At which biaxial strain in the (0001) plane does MgZnSiGeO6 (R3) attain a mean nearest-neighbour distance of 1.830 Å, within 0.003 Å? PET-OMat-S+D3(BJ) calculations in UPET 0.3.1 address this. Runs are available at -3, -1.5, 0, +1.5 and +3 % and at no intermediate values.

Starting from 0 %, the result is 1.854 Å.

At this stage the result is too high. It is known that stretching a crystal usually moves its atoms apart. The search therefore moves to -3 %, which yields 1.828 Å.

This lies within the tolerance of the target, so the search ends after two runs.